### Dependence of the lattice thermal conductivity at 300 K of SiC (P6_3mc) on biaxial strain in the (11-20) plane

The question is at which biaxial strain in the (11-20) plane the lattice thermal conductivity at 300 K of SiC (P6_3mc) comes to 356 W/(m K) to within 5 W/(m K). It is answered by calculations with PET-OMAD-S+D3(BJ) in UPET 0.3.1. Calculations can be carried out at the following settings only: 0, +0.8, +1.6 and +2.4 %.

The first run is made at 0 % and gives 415 W/(m K). The first run used an end setting of the range and its result was too high, so only settings on one side remain. The next is +0.8 %, which gives 394 W/(m K). Drawing a straight line through the two latest results puts the target near +2.25 %, so the next run is at +2.4 %. It gives 318 W/(m K). A straight line through the last two runs reaches the target at about +1.60 %. The nearest available setting is +1.6 %, which gives 358 W/(m K). The value is within the tolerance, which ends the search after four runs.

The following table lists the runs in full, in the order in which they were done.

```
strain (%)  lattice thermal conductivity at 300 K (W/(m K))
0                                                       415
0.8                                                     394
2.4                                                     318
1.6                                                     358
```